The density of Cs4Ge3S3 (Fmm2) and the pressure that delivers it

Our target is a density of 4.21 g/cm³ for Cs4Ge3S3 (Fmm2), within 0.02 g/cm³, and the setting to vary is the pressure. Each run is a PBEsol calculation in GPAW 26.7.0. Only certain settings are open to the calculations here, namely 0, 0.5, 1 and 1.5 GPa.

A first calculation at 0 GPa comes out at 3.98 g/cm³. Because pressure raises the density, a value that is too low points towards 1 GPa. Running that setting yields 4.20 g/cm³. The search is over: the run at 1 GPa gives 4.20 g/cm³, which meets the target of 4.21 g/cm³. It took two runs.